## Solving for biaxial strain in the (010) plane at a prescribed mean nearest-neighbour distance of ZrSi2O6 (C222)

Target: a mean nearest-neighbour distance of 1.656 Å within 0.001 Å for ZrSi2O6 (C222). Variable: biaxial strain in the (010) plane. Calculations: PET-MAD-S 1.6, UPET 0.3.1. The admissible settings are 0, +1.5, +3 and +4.5 %, and no others.

The first run is at 0 % and gives 1.652 Å. It is known that stretching a crystal usually moves its atoms apart. With the value too low, the search moves to +3 %, which gives 1.661 Å.

The linear estimate is about +1.3 %, and the nearest setting available is +1.5 %. It gives 1.656 Å. This is close enough to the target, and the search ends here after three runs.